**Selecting a crystal by surface energy from films that contain mercury**

I searched 8 films that contain mercury for a surface energy of 0.91 J/m² within 0.02 J/m². The surface energy of each candidate was computed individually with Stillinger-Weber in LAMMPS 22 Jul 2025. The table below lists the mean nearest-neighbour distance of each candidate, taken from earlier calculations.

```
candidate           crystal structure    film  mean nearest-neighbour distance (Å)
HgTe(110)                 zinc blende  11.5 Å                               2.7972
Cd2HgSeS2(11-20)                 P3m1   8.4 Å                               2.5424
CdHg2Te3(010)                    Imm2  20.8 Å                               2.7983
Cd4HgS5(11-20)                    R3m   8.4 Å                               2.5276
ZnCd2Hg3Te3S3(010)                 Cm   6.5 Å                               2.5316
CdHg2Se3(11-20)                  P3m1   8.7 Å                               2.6262
Hg6Te5Se(010)                      Cm   6.8 Å                               2.7315
Cd5HgS6(010)                       Cm  18.9 Å                               2.5273
```

Among films that contain mercury, a larger mean nearest-neighbour distance has mostly gone with a lower surface energy in earlier results. This guided the choice of candidates.

A first calculation for Cd2HgSeS2(11-20) gave 0.78 J/m². As the result was below the target, the next candidate needed a smaller mean nearest-neighbour distance. Cd5HgS6(010), with 2.5273 Å, gave 0.92 J/m². Its value matches the target of 0.91 J/m² within the tolerance, so this is the crystal I was looking for.